The task is to find a biaxial strain in the (001) plane for InP (zinc blende). At that biaxial strain in the (001) plane, the mean nearest-neighbour distance should be 2.564 Å, within 0.002 Å. Calculations with SevenNet-l3i5+D3(BJ) in SevenNet answer this. The settings at which a calculation may be performed are restricted to -1.2, 0, +1.2 and +2.4 %.

The first result is 2.552 Å. It comes from the run at 0 %. So far the result was too low. It is known that stretching a crystal usually moves its atoms apart. That pointed to +1.2 % as the next setting. The run gave 2.564 Å. The target is met within the tolerance. That ends the search after two runs.